We want to know at which strain along [11-20] under uniaxial stress the volume per atom of Zn2CdSe3 (P3m1) comes to 24.304 Å³, give or take 0.007 Å³. The calculations were done with Stillinger-Weber in LAMMPS 22 Jul 2025. Keep in mind that we can run it at 0, +0.5, +1 and +1.5 %, and at no other setting.

The first setting tried was +1.5 %, and it gave 24.450 Å³. The value so far is too high. Since stretching a crystal usually gives it more volume, the next setting belongs on the side that corrects this, so I tried +0.5 %, which gives 24.351 Å³.

A straight line through the last two runs reaches the target at about +0.03 %. The nearest setting available is 0 %, which gave 24.301 Å³. This result is close enough to 24.304 Å³, so no further runs are needed. The search took three runs in total.